**BaTiSnPbO6 (F-43m): adjusting strain along [001] under uniaxial stress to obtain a required volume per atom**

At which strain along [001] under uniaxial stress does the volume per atom of BaTiSnPbO6 (F-43m) reach 13.599 Å³, within 0.010 Å³? This is determined here through PBE calculations in Quantum ESPRESSO 7.5. Calculations are available only at the following settings: -2.4, -1.2, 0, +1.2 and +2.4 %.

At 0 %, the initial calculation yields 13.527 Å³. At this stage the result is too low. It is known that stretching a crystal usually gives it more volume. The search therefore moves to +2.4 %, where the value is 13.674 Å³.

The straight line through the previous two results meets the target at about +1.2 %. Taking the nearest available setting, +1.2 %, the value obtained is 13.598 Å³. With this result inside the tolerance, the search stops.